Finding the share of Li replaced by Na that gives Li8HfO6 (R-3) a wanted Poisson's ratio

The question is which share of Li replaced by Na gives Li8HfO6 (R-3) a Poisson's ratio of 0.2665, allowing a deviation of 0.0002. I answer it with SevenNet 0.13.0, at the SevenNet-0 level. The available settings are limited to 12.5, 62.5, 75 and 100 %. No other settings can be run.

Beginning with 100 %, I get 0.3063.

I began at an extreme setting, and the value came out too high. That leaves the settings on a single side, and of these I take 75 % next. The result is 0.2669.

The direction was right but the step too short. At 62.5 %, further on, the result is 0.2664.

With this value inside the tolerance, the search is complete after three runs.

The runs, interpolated, place the exact value 0.2665 near 65.0 %.